The elastic constant C44 of crystals with the Heusler structure: a targeted search

Which of 15 crystals with the Heusler structure has an elastic constant C44 of 36 GPa, within 3 GPa? The candidates are calculated one by one with PBEsol in VASP 6.6.1.

The table below gives, for each candidate, the volume per atom from earlier calculations.

| candidate | volume per atom (Å³) |
|---|---|
| Cu2AgGe | 14.0 |
| ZrNi2Sn | 15.1 |
| Lu2MgIn | 24.0 |
| Cs2HgTe | 42.6 |
| MnNi2Sb | 13.3 |
| ZnNi2Si | 11.1 |
| LiLuCu2 | 16.1 |
| FeCoPt2 | 13.3 |
| LiGa2Ag | 15.7 |
| KNa2Bi | 30.1 |
| YCu2Sn | 17.5 |
| NaAu2Sb | 19.8 |
| ZrInNi2 | 15.1 |
| LiHfPd2 | 15.6 |
| ScAlPd2 | 15.7 |

Among crystals with the Heusler structure, a larger volume per atom has mostly gone with a lower elastic constant C44 in earlier results, and the search makes use of this.

The first crystal calculated is YCu2Sn, with the result 45 GPa. As the value exceeds the target, the next candidate is chosen with a larger volume per atom. This is NaAu2Sb (19.8 Å³), which yields 38 GPa. This crystal is the one looked for, and no further candidates need to be examined.